## How to set the pressure so that LaAsO4 (I4_1/amd) reaches a chosen birefringence

We want the pressure at which LaAsO4 (I4_1/amd) has a birefringence of 0.0683, give or take 0.0020. The runs below use LDA in the unnamed plane-wave code. The settings available are 0, 4, 8, 12 and 16 GPa. No other values can be run.

Starting at 0 GPa, the run gives 0.1040.
Too high on the first try, and that try was already at one end of the range. So the remaining candidates all lie on one side, and the next run uses 8 GPa, giving 0.0827.
The linear estimate through the last two runs is about 13.4 GPa. Running the nearest setting, 12 GPa, gives 0.0750.
From the last two results, a straight line hits the target at roughly 15.5 GPa. The nearest setting, 16 GPa, gives 0.0682.
That meets the target within the tolerance, and the search ends here.